Target minimum direct gap of SrSiO3 (cubic perovskite): scan over biaxial strain in the (001) plane

Calculations with LDA in GPAW were run for SrSiO3 (cubic perovskite) to find the biaxial strain in the (001) plane giving a minimum direct gap of 3.96 eV, within 0.01 eV. Calculations were possible only at -1.5, -1, -0.5 and 0 %, so the search was restricted to these settings.

The first run, at 0 %, gave 3.88 eV. The opening run sat at one end of the range of settings, and its result was too low. That left settings on one side only, and the run at -0.5 % that followed gave 3.96 eV. The value fell within the tolerance around the target of 3.96 eV, which ended the search.